Target: an in-plane stress of -0.52 GPa for AlP (zinc blende), within 0.10 GPa. Parameter: biaxial strain in the (001) plane. Method: GFN1-xTB in tblite. Calculations are available only at the following settings: -1, -0.5, +0.5 and +1 %.

At +1 %, the calculated value is 0.94 GPa. The last value is too high. Because more stretching needs more tensile stress, the search moves to +0.5 %. The result there is 0.50 GPa.

A straight line through the last two runs reaches the target at about -0.66 %. The nearest available setting is -0.5 %, which gives -0.52 GPa. This meets the target of -0.52 GPa within the tolerance, and the search stops here.